### A search over biaxial strain in the (001) plane for a target in-plane stress of Mg2ZnCdO4 (P4/mmm)

This section searches for the biaxial strain in the (001) plane that brings the in-plane stress of Mg2ZnCdO4 (P4/mmm) to 6.3 GPa, within 0.7 GPa. All runs use SevenNet-l3i5 in SevenNet. Our runs are limited to the settings -3, -1.5, +1.5 and +3 %.

We begin with a run at -3 %, which gives -9.0 GPa. The current value is too low, and more stretching needs more tensile stress. The next setting is therefore +1.5 %. It returns 3.2 GPa. We fit a straight line to the last two runs and find the target at roughly +2.6 %. Running at +3 %, the nearest available setting, gives 5.8 GPa. Since the value is within the tolerance, the search ends.